Search over strain along [0001] under uniaxial stress for a chosen density in Hf2CN (R-3m)

Runs with LDA in GPAW 26.7.0 are used to locate the strain along [0001] under uniaxial stress at which the density of Hf2CN (R-3m) equals 13.643 g/cm³, within 0.010 g/cm³. Runs can be set up at 0, +1, +2 and +3 %. Intermediate settings are not possible.

At +3 % the first run gives 13.495 g/cm³.
With the value too low, +1 % is taken next, since stretching a crystal usually lowers its density. Obtained: 13.641 g/cm³.
The target was 13.643 g/cm³, and this result is within tolerance. Done.